The question here is at which pressure the volume per atom of MnNi2Ge (Heusler) reaches 11.73 Å³, within 0.03 Å³. I answered it with PBE calculations in GPAW. Keep in mind that we can run it at 0, 2.5, 5, 7.5 and 10 GPa, and at no other setting.

The first run, at 0 GPa, gave 12.23 Å³.

The value so far is too high. Since pressure lowers the volume per atom, the next setting belongs on the side that corrects this, so I tried 2.5 GPa, which gives 12.06 Å³.

Drawing a straight line through the last two results puts the target at roughly 7.4 GPa. The closest setting I could use was 7.5 GPa, and it gave 11.74 Å³.

That meets the target within the tolerance, so there was no need to go further. In all, the search used three runs.